Goal: a volume per atom of 12.387 Å³ for Si3GeSn2N8 (Pm), within 0.010 Å³, by choice of strain along [001] under uniaxial stress. The runs are done with r2SCAN in VASP 6.6.1. The calculations can be set up for the following settings and no others: -2.4, -1.2, 0, +1.2 and +2.4 %.

At +2.4 %, the first calculation yields 12.536 Å³. The value so far is too high. Since stretching a crystal usually gives it more volume, the next run uses +1.2 %. It gives 12.462 Å³.

A straight line through the last two runs reaches the target at about 0.0 %. The nearest available setting is 0 %, which gives 12.384 Å³. The value is close enough to the target, so the search ends after three runs.